# On the strain along [0001] under uniaxial stress at which CuPt (R-3m) attains a set volume per atom

Sought: the strain along [0001] under uniaxial stress at which the volume per atom of CuPt (R-3m) reaches 13.85 Å³, within 0.01 Å³. This is answered by calculations with PET-OMat-S in UPET 0.3.1. The available settings are limited to -1, 0, +1 and +2 %.

At 0 %, the first result is 13.92 Å³. So far the result is too high. It is known that stretching a crystal usually gives it more volume. The next setting was therefore -1 %, which gave 13.85 Å³. The target is reached within the tolerance, and the search is stopped.